The task is to find, among 16 crystals of three elements, a crystal with an effective hole mass of 0.55 mₑ, to within 0.07 mₑ. Each candidate is calculated separately with r2SCAN in GPAW 26.7.0. Earlier calculations provide a useful starting point. The table lists the band gap of every candidate.

| candidate | structure | band gap (eV) |
|---|---|---|
| Al3GaOs2 | C2 | 0.59 |
| Na2AgI3 | P-3m1 | 3.13 |
| HfTiO4 | P2_12_12 | 3.13 |
| B3Sb2As | Imm2 | 0.85 |
| ZrHf2O6 | P-3m1 | 4.09 |
| ZnSnN2 | Pna2_1 | 0.55 |
| Hf3Si3N8 | Imm2 | 1.91 |
| YScO3 | P3m1 | 4.13 |
| MgPb2Se3 | P-3m1 | 0.69 |
| Si4GeSn | Imm2 | 0.37 |
| Mg4HgTe5 | I-4 | 2.24 |
| ZnSiN2 | R3m | 1.19 |
| Mg4TeSe3 | P-43m | 2.71 |
| CdSnO3 | Pnma | 1.58 |
| CsGeCl3 | cubic perovskite | 0.94 |
| LiCdCl3 | cubic perovskite | 2.58 |

We can make use of earlier results for crystals of three elements. In those, the band gap and the effective hole mass mostly rise together, so a larger band gap points to a larger effective hole mass.

First in line is Mg4HgTe5. The calculated effective hole mass is 0.41 mₑ. Too low. To bring the value up, we move to a larger band gap. The next candidate is LiCdCl3 with 2.58 eV, and it gives 0.58 mₑ. The result lies within the tolerance, so we have found the crystal we wanted after two runs.